Which of 11 crystals of two elements has a density of 7.073 g/cm³, within 0.200 g/cm³? The density is calculated with WC in SIESTA 5.4.2 for one candidate at a time. The table below lists each candidate together with its mean atomic mass, which is known beforehand.

```
candidate,structure,mean atomic mass (u)
Si3Ge,P3m1,39
CaCl2,Pnma,37
Si4Sn,Cm,46
BaO,NiAs type,77
TaAl3,I4/mmm,65
SiGe3,P-4m2,61
FeCo3,Cu3Au type,58
Zn2Pb,antifluorite,113
AlCu,P4/mmm,45
LaPb3,Cu3Au type,190
SiC,wurtzite,20
```

For crystals of two elements, earlier results indicate that the mean atomic mass and the density mostly rise together: a higher mean atomic mass tends to accompany a higher density. The choice of candidates follows this. The search starts with AlCu, whose density comes out as 5.510 g/cm³. Because the result is too low, TaAl3 is calculated next. Its mean atomic mass of 65 u is higher, and it yields 6.954 g/cm³. With this result the search for a crystal matching 7.073 g/cm³ is complete.